**Finding the biaxial strain in the (0001) plane that gives MnNiO3 (R-3) the band gap I want**

To find the biaxial strain in the (0001) plane at which MnNiO3 (R-3) has a band gap of 1.900 eV (within 0.009 eV), I ran a series of PBE+rVV10L+U calculations with VASP 6.6.1. The geometries used here come from an earlier relaxation with PBEsol. The calculations can only be done at -0.8, 0, +0.8 and +1.6 %, not at values in between.

The first run, at 0 %, gives 1.939 eV. The result lies above the target, and a second run at +1.6 % is needed to see which way the value moves. It comes out at 1.815 eV.

Following a linear estimate based on the last two runs, the target lies near +0.50 %. The nearest available choice, +0.8 %, gives 1.897 eV. The result is within the tolerance, which ends the search after three runs.